Searching among crystals of space group C2 that contain nitrogen for a target minimum optical phonon frequency

Goal: find which of 12 crystals of space group C2 that contain nitrogen has a minimum optical phonon frequency of 106 cm⁻¹, within 5 cm⁻¹. We calculate the minimum optical phonon frequency one candidate at a time with PET-OMat-S in UPET 0.3.1. Earlier calculations give the bulk modulus for all candidates, collected in this table.

```
candidate    bulk modulus (GPa)
Si3Ge2SnN8               200.40
Ga2In4As5N                58.34
Si3Pb3N8                 128.01
Al2GaIn2N5               153.75
Sc3Al2InN6               200.86
Au4N3Cl3                  40.79
Cu2NCl                    80.93
Si3GeSn2N8               190.13
YSc2In3N6                163.59
Ta2Nb3N5                 329.91
Si3Ge3N8                 215.57
Mg3Zn3Ga4N8               91.55
```

In earlier results for crystals of space group C2 that contain nitrogen, those with a higher bulk modulus mostly showed a higher minimum optical phonon frequency. So we lean on the bulk modulus when choosing.

1. Run 1 is Si3Ge3N8, and the minimum optical phonon frequency comes out as 181 cm⁻¹.
2. Since the value exceeds the target, the next candidate is Mg3Zn3Ga4N8, whose bulk modulus is lower at 91.55 GPa. Its result is 44 cm⁻¹.
3. From a straight line through the last two results, we'd want a bulk modulus near 147.68 GPa. Al2GaIn2N5 comes nearest (153.75 GPa) and gives 143 cm⁻¹.
4. The linear estimate points to a bulk modulus of about 130.50 GPa. Closest among the rest is Si3Pb3N8, with 128.01 GPa. Result: 62 cm⁻¹.

Search closed after four runs without a hit. Going by the results so far and the rule we used to steer the search, the crystal we want should have a bulk modulus between 128.01 GPa and 153.75 GPa, but none of the remaining candidates falls in that window. The closest was Al2GaIn2N5, at 143 cm⁻¹.